Calculations with PET-MAD-S 1.6, performed in UPET, are used to determine the biaxial strain in the (001) plane at which the mean nearest-neighbour distance of BeInN (Cmce) equals 1.8885 Å to within 0.0005 Å. Calculations are available only at the following settings: -1, -0.5, 0, +0.5 and +1 %.

At 0 %, the initial calculation yields 1.8859 Å.

So far the value is too low. It is known that stretching a crystal usually moves its atoms apart. The search therefore moves to +1 %, and the result is 1.8894 Å.

The results at 0 % and +1 % enclose the target. The intermediate setting +0.5 % is therefore tried, with the result 1.8882 Å.

This value satisfies the tolerance, and the search therefore ends.

Interpolating between the calculated points, the setting for exactly 1.8885 Å is estimated at about +0.625 %.